## Finding a crystal with a given shear modulus among crystals of space group Pmm2

For 13 crystals of space group Pmm2, the aim was to find one with a shear modulus of 58 GPa, within 2 GPa. The shear modulus was obtained one candidate at a time, with PET-OMAD-S in UPET.

For each candidate the volume per atom was known beforehand from earlier calculations, as shown in the following table.

```
candidate,volume per atom (Å³)
PtRuW2,14.8
Ta3NbSi4,15.6
Cu6SnSb,14.0
Al8CuRuMo2,17.5
BeCdSeS,20.4
In3BAs2P2,22.5
VWGe2,14.8
In4Sb3P,32.0
Al2GaInSb4,30.2
Ta2W2Si3Ge,15.3
PdPtS2,18.3
Ag2AuSn,18.8
Al3InAs3P,23.4
```

Among crystals of space group Pmm2, earlier results indicate that the shear modulus is mostly lower where the volume per atom is larger. This served as a guide in the search.

1. A value of 20 GPa was obtained for In4Sb3P, the first candidate.
2. To bring the result up, Al3InAs3P was taken next, as its volume per atom of 23.4 Å³ is smaller. It gave 34 GPa.
3. Too low a result was obtained, and the next candidate, PdPtS2, was picked for its smaller volume per atom of 18.3 Å³. Its result is 22 GPa.
4. The rule of thumb did not hold for PdPtS2: its result lies further from the target. So more than the volume per atom counts, and further candidates were calculated. To bring the result up, PtRuW2 was taken next, as its volume per atom of 14.8 Å³ is smaller. It gave 136 GPa.
5. By a linear estimate through the last two results, the target lies at a volume per atom of about 17.2 Å³. Among the remaining candidates, Al8CuRuMo2 is closest, at 17.5 Å³, and gave 55 GPa.
6. Too low a result was obtained, and the next candidate, Ta3NbSi4, was picked for its smaller volume per atom of 15.6 Å³. Its result is 59 GPa.

The tolerance is met, so this is the crystal that was being looked for.